Screening crystals of space group P3m1 for a chosen value of minimum direct gap

The question is which of 11 crystals of space group P3m1 has a minimum direct gap of 1.28 eV to within 0.01 eV. The minimum direct gap is obtained candidate by candidate from PBE+D4 calculations in VASP 6.6.1. Before these calculations, the structures were relaxed with PBE+D3(BJ), which is not the method used for the values themselves.

The table below gives the mean atomic mass of each candidate, which is already known.

| candidate | mean atomic mass (u) |
|---|---|
| Ga3InTe4 | 104 |
| In2SeS | 85 |
| Ga3InSe4 | 80 |
| Ga2In2Se3S | 80 |
| Ga3InSe3S | 74 |
| Ga4TeSe3 | 80 |
| Ga2TeSe | 87 |
| Ga4TeSe2S | 75 |
| In4Se3S | 91 |
| Ga3InS4 | 57 |
| In8Te2Se3S3 | 94 |

Among crystals of space group P3m1, a higher mean atomic mass has mostly gone together with a smaller minimum direct gap in earlier results. This trend, which we apply only within crystals of space group P3m1, guides our choice. We start with Ga2TeSe and obtain a minimum direct gap of 0.31 eV. Since the result is below the target, we turn to a crystal with a lower mean atomic mass, namely Ga3InS4 (57 u). It gives 1.28 eV. The search is thus finished after two runs, since this crystal is the one we set out to find.